Hf (hcp): density against share of Hf replaced by Ti

For Hf (hcp), the density is to be brought to 4.88 g/cm³ within 0.40 g/cm³ by choosing the share of Hf replaced by Ti. Runs use PBEsol in Quantum ESPRESSO. The available settings are 0, 25, 50, 75 and 100 %, and no others.

The search begins at 75 %, which gives 7.42 g/cm³.

Too high. The direction is not yet known, so a second run is made at 100 %. It gives 4.75 g/cm³.

That meets the target of 4.88 g/cm³ within the tolerance, so no further runs are needed.